# Al3GaO6 (R3): steering its density with the share of Al replaced by Sc

The task is to find the share of Al replaced by Sc at which Al3GaO6 (R3) has a density of 4.46 g/cm³, within 0.01 g/cm³. Calculations with SevenNet-l3i5, run in SevenNet, provide the answer. The available runs cover 0, 33.3, 66.7 and 100 % and nothing in between.

A first run at 0 % returns 4.52 g/cm³.

The search began at one boundary of the settings, where the value proved too high. Moving to the only side left, it tries 66.7 % and finds 4.46 g/cm³.

This result falls inside the tolerance, and the search stops here.